The task is to find the biaxial strain in the (11-20) plane at which the effective hole mass of GaSe (P-6m2) reaches 0.384 mₑ, within 0.005 mₑ. Calculations with HSE06+D3 in VASP answer this. Calculations are available only at -2, -1, 0, +1 and +2 %.

The search starts at 0 %. The result is 0.366 mₑ.

The result is too low. A single run cannot show the direction. The next run is at +2 %, and it gives 0.417 mₑ.

A straight line through the last two runs reaches the target at about +0.7 %. The nearest available setting is +1 %. It gives 0.385 mₑ.

This is within the tolerance. The search ends here.